**Finding the strain along [0001] under uniaxial stress at which NaTi2BiO6 (R3) reaches a chosen static permittivity**

For NaTi2BiO6 (R3), the task is to find the strain along [0001] under uniaxial stress at which the static permittivity comes to 71.29, give or take 0.50. The runs were done with PBEsol in the unnamed code. Keep in mind that we can only run the calculations at -0.8, 0, +0.8 and +1.6 %, so the answer has to be one of those settings.

Starting at 0 %, the value is 74.36. This is above the target. With only one point it is not clear in which direction to move, so I tried +1.6 % next, which gives 68.45. A straight line through the last two runs reaches the target at about +0.83 %. The nearest setting available is +0.8 %, which gives 71.31. This result is within the tolerance, which ends the search.